At which strain along [100] under uniaxial stress does the volume per atom of YNbGe2O8 (I-4) come to 10.94 Å³, to within 0.01 Å³? Calculations with SevenNet-l3i5 in SevenNet are used to find out. Settings other than -2, -1, 0, +1 and +2 % cannot be run.

At 0 %, the calculated value is 11.00 Å³.
Stretching a crystal usually gives it more volume, and the value so far is too high. The next run accordingly uses -1 % and yields 10.97 Å³.
The linear estimate is -2.0 %. The next run is therefore at -2 %, and it gives 10.94 Å³.
This is within the tolerance, and the search ends.